This search looks for the biaxial strain in the (100) plane at which In2SiGeO7 (Cm) has a mean nearest-neighbour distance of 1.767 Å, within 0.001 Å. Each run uses SevenNet-0 in SevenNet 0.13.0. Runs are available only at -1.6, -0.8, 0, +0.8 and +1.6 %.

The first run, at +0.8 %, gives 1.776 Å. The last result was too high. The next setting was chosen on the side indicated by a known effect. That effect is that stretching a crystal usually moves its atoms apart. With 0 %, the value is 1.772 Å. The last two runs, joined by a straight line, point to about -1.00 %. The next run is at -0.8 %, the nearest setting. It gives 1.769 Å. A straight line through the last two results meets the target near -1.33 %. The run at -1.6 % gives 1.766 Å. This is within the tolerance of the target, so the search stops.

The following table gives every run from the text above. The rows follow the order of the runs.

| strain (%) | mean nearest-neighbour distance (Å) |
|---|---|
| 0.8 | 1.776 |
| 0 | 1.772 |
| -0.8 | 1.769 |
| -1.6 | 1.766 |